Find one of 12 crystals that contain nitrogen whose band gap is 1.378 eV, within 0.100 eV. You compute the candidates one after another using PBE in GPAW. The crystal structures were relaxed with PBEsol before these calculations.

Here is the known mean atomic mass of each candidate.

| candidate | mean atomic mass (u) |
|---|---|
| GaIn2AsN2 (Imm2) | 67.05 |
| ScGa2In3N6 (Cm) | 51.08 |
| Co4N (P-43m) | 49.95 |
| Mg2SiGeN4 (P2_1) | 25.67 |
| Hf3Si3N8 (Pm) | 52.27 |
| In3Sb2N (P3m1) | 100.33 |
| TiWCN (P-3m1) | 64.43 |
| Ga3B3AsN5 (Cm) | 32.21 |
| TaMoN (P3m1) | 96.97 |
| Li6Br3N (Fm-3m) | 29.54 |
| BeSiN2 (I-42d) | 16.28 |
| BC2N (Pmm2) | 12.21 |

Earlier results for crystals that contain nitrogen show that a higher mean atomic mass mostly goes with a smaller band gap. We use this to choose the next candidate.

GaIn2AsN2 comes first, with a band gap of 0.000 eV. Too low, so you choose Ga3B3AsN5, whose mean atomic mass is lower at 32.21 u. The calculation gives 0.659 eV. The value is too low. Next is BeSiN2, whose mean atomic mass of 16.28 u is lower, and the result is 3.560 eV. A linear estimate from the last two results points to a mean atomic mass near 28.26 u. The closest remaining candidate is Li6Br3N (29.54 u), which yields 2.297 eV. The search ends here without a match. The results so far and the rule that guides the search place the mean atomic mass of the wanted crystal between 29.54 u and 32.21 u, but none of the untried candidates lies in that range. The closest result is that of Ga3B3AsN5, at 0.659 eV.